## Finding a crystal with a set gap between filled and empty levels among point defects in crystals that contain oxygen

Of 13 point defects in crystals that contain oxygen, we looked for one with a gap between filled and empty levels of 1.634 eV to within 0.100 eV, calculating the gap between filled and empty levels with HSE06 in VASP 6.6.1 for one candidate at a time.

Values of distance to the site's neighbours for all candidates were already available from earlier calculations:

```
candidate,crystal structure,defect,mean distance to neighbours (Å)
SrSnO3,Imma,16.7% S,2.48
SiO2,rutile,6.25% H,1.84
Zr3GeO8,I-42m,"S-doped, cell of 24 atoms",2.49
InGaZnO4,R3m,"Sb-doped, cell of 28 atoms",2.27
MgGeO3,R-3,16.7% S,2.52
BaTiO3,P4mm,25% Sr,2.80
Si2N2O,Cmc2_1,25% Ru,1.91
Al2O3,R-3c,"Cu-doped, cell of 40 atoms",1.97
CuScO2,P6_3/mmc,"S-doped, cell of 32 atoms",2.11
Li3NbO4,I-43m,"P-doped, cell of 32 atoms",2.44
Sr2TiO4,I4/mmm,12.5% Se,3.03
Bi2SeO2,I4/mmm,25% Ga,1.90
HfO2,P4_2/nmc,"Ce-doped, cell of 24 atoms",2.24
```

For point defects in crystals that contain oxygen, a larger distance to the site's neighbours had mostly come with a larger gap between filled and empty levels in earlier results, so the search followed that trend.

The gap between filled and empty levels of Si2N2O with 25% Ru, the first candidate, was 2.359 eV. The result was above the target, so SiO2 with 6.25% H came next, at a smaller distance to the site's neighbours of 1.84 Å. It gave 1.607 eV. That matched the target of 1.634 eV, so the search stopped after two runs.